Which of 10 crystals that contain magnesium has a minimum direct gap of 2.48 eV, within 0.10 eV? The minimum direct gap is calculated with r2SCAN+rVV10 in VASP for one candidate at a time. Before these calculations, all structures were relaxed with PBE. The table below lists each candidate together with its mean atomic mass, which is known beforehand.

| candidate | mean atomic mass (u) |
|---|---|
| MgS (rock salt) | 28.18 |
| Mg3TeSeS (P3m1) | 51.92 |
| MgZnO2 (Cm) | 30.42 |
| Sr2MgB2O6 (C2/m) | 28.83 |
| YbMg2Bi2 (P-3m1) | 127.92 |
| Mg3ZnO4 (Cmmm) | 25.29 |
| MgCd2Te2Se (P3m1) | 97.22 |
| LiMg6GaO8 (P4/mmm) | 21.91 |
| Mg2Sn3O8 (P6_3mc) | 40.98 |
| YMg2PO6 (Cc) | 26.45 |

Within crystals that contain magnesium, earlier results link a higher mean atomic mass to a smaller value of minimum direct gap in most cases. The candidates are chosen accordingly.

First, YbMg2Bi2 is calculated, giving a minimum direct gap of 0.90 eV. This result is too low, so the next candidate has a lower mean atomic mass: MgCd2Te2Se, with 97.22 u. It gives 0.92 eV. Too low a value calls for a lower mean atomic mass, so Mg3TeSeS (51.92 u) follows. It gives 1.93 eV. From a linear estimate, the target corresponds to a mean atomic mass of about 27.25 u. The search continues with YMg2PO6, whose mean atomic mass of 26.45 u is nearest, and obtains 4.24 eV. A straight line through the previous two results reaches the target at a mean atomic mass of about 45.86 u. Calculating Mg2Sn3O8, the closest remaining candidate at 40.98 u, gives 2.47 eV. This crystal matches the target 2.48 eV, so the search stops here after five runs.